Hunting through crystals of space group P4/mmm for a target volume per atom

The task: find among 9 crystals of space group P4/mmm one whose volume per atom is 18.90 Å³, within 0.80 Å³. I worked through the candidates one at a time with PBE in the unnamed code. The table gives the mean atomic mass of each candidate, which I knew beforehand:

```json
[
  {"candidate": "Ga2AsN", "mean atomic mass (u)": 57.09},
  {"candidate": "BeSi", "mean atomic mass (u)": 18.55},
  {"candidate": "Ta5C", "mean atomic mass (u)": 152.79},
  {"candidate": "GaH", "mean atomic mass (u)": 35.37},
  {"candidate": "CsGaB", "mean atomic mass (u)": 71.15},
  {"candidate": "Ti4C", "mean atomic mass (u)": 40.70},
  {"candidate": "LiBi3", "mean atomic mass (u)": 158.47},
  {"candidate": "Ge5S", "mean atomic mass (u)": 65.87},
  {"candidate": "WCl", "mean atomic mass (u)": 109.65}
]
```

In earlier results for crystals of space group P4/mmm, a higher mean atomic mass is mostly paired with a larger volume per atom. I used that pattern to decide which candidate to try.

1. The search opens with LiBi3, whose volume per atom turns out to be 32.19 Å³.
2. Since the value is too high, I chose WCl, with a mean atomic mass of 109.65 u, which is lower. The result is 18.41 Å³.

So this is the crystal the search was meant to find.